Target Young's modulus in crystals of space group C2/m

Task: find which of 11 crystals of space group C2/m has a Young's modulus of 215.8 GPa, within 20.0 GPa. Young's modulus calculated one candidate at a time with MACE-MPA-0 in MACE 0.3.16.

Candidates with their volume per atom, as calculated before:

```
candidate      volume per atom (Å³)
LaLuSc2Al4O12                  11.4
TaNbAl2O8                      10.7
Mg6ZnGeSe8                     21.0
Al6GaInN8                       9.3
Mg2SiGeO6                       8.9
Mg2Ag5                         18.2
CrW3Mo2N6                       9.8
TiMo2SnS8                      20.6
Ir6Ru                          14.3
ZrHfTi4N6                      10.5
HfGeO4                         13.1
```

Earlier results for crystals of space group C2/m show that a larger volume per atom mostly goes with a lower Young's modulus. This guides the choice of candidates here. Run 1, HfGeO4: Young's modulus 79.8 GPa. Below target, so smaller volume per atom next: CrW3Mo2N6, volume per atom 9.8 Å³, gives 490.4 GPa. A line through the last two points gives volume per atom near 12.0 Å³. LaLuSc2Al4O12, at 11.4 Å³, is nearest. Result 211.3 GPa. Accepted as the crystal looked for. Total: three runs.